Among 8 crystals with the bcc structure, one with a transverse speed of sound of 4.008 km/s, to within 0.070 km/s, is sought. Each candidate is calculated in turn with PET-MAD-S 1.6 in UPET 0.3.1. Earlier calculations provide the mean nearest-neighbour distance of all candidates. They are listed here.

| candidate | mean nearest-neighbour distance (Å) |
|---|---|
| Ta | 2.87 |
| Mo | 2.74 |
| W | 2.75 |
| Cr | 2.46 |
| Nb | 2.87 |
| Ba | 4.34 |
| V | 2.60 |
| Sb | 3.27 |

The choice among crystals with the bcc structure is guided by earlier results. Within crystals with the bcc structure, a larger mean nearest-neighbour distance mostly comes with a lower transverse speed of sound. For Ta, the first candidate, the transverse speed of sound comes out as 1.469 km/s. This is too low, so a crystal with a smaller mean nearest-neighbour distance is next: Cr, at 2.46 Å. It gives 4.040 km/s. The crystal matches the target of 4.008 km/s. The search ends after two runs.